Using the pressure to bring the band gap of ZnSe (wurtzite) to a wanted value

Using GPAW 26.7.0 and PBE, we search for the pressure at which ZnSe (wurtzite) reaches a band gap of 1.272 eV within 0.007 eV. Calculations are available only at the following settings: 0, 0.5, 1 and 2 GPa.

At 0 GPa, the first result is 1.202 eV. Here the first result is too low, and it came from an extreme setting. That leaves settings on one side only. Taking 0.5 GPa next, we obtain 1.236 eV. The linear estimate from the last two runs is about 1.03 GPa. Taking the nearest setting, 1 GPa, we find 1.269 eV. Since this result is within the tolerance of the target, no further run is needed.